Screening crystals of four elements for a wanted minimum direct gap

Goal: a minimum direct gap of 3.1 eV ± 0.1 eV among 13 crystals of four elements. Candidates are calculated one by one (PBEsol, VASP).

Known mean nearest-neighbour distances of the candidates, from earlier calculations:

| candidate | mean nearest-neighbour distance (Å) |
|---|---|
| Mg2InAgS4 (I-42m) | 2.457 |
| RbMgBO3 (P6_3/mmc) | 1.746 |
| GaInBP3 (Imm2) | 2.231 |
| LiLaSn2O6 (I-42m) | 2.128 |
| Sr2ZnWO6 (I4/m) | 2.068 |
| Li2La2Ti3O10 (I4/mmm) | 1.976 |
| YAl2InN4 (P3m1) | 1.984 |
| K3NaSe2O8 (P-3m1) | 1.925 |
| Zn2HgSeS2 (P3m1) | 2.388 |
| YScInN3 (P3m1) | 2.307 |
| Mg3Zn2HgO6 (Cm) | 1.987 |
| AlCdAgTe3 (Cm) | 2.666 |
| Ba6SiGeO10 (I-42m) | 2.143 |

The choice is guided by earlier results for crystals of four elements: a larger mean nearest-neighbour distance mostly means a smaller minimum direct gap.

1. Start with YScInN3: 2.0 eV.
2. Too low, hence Sr2ZnWO6, with mean nearest-neighbour distance 2.068 Å, which is smaller. It gives 3.2 eV.

This crystal is therefore the answer, found after two runs.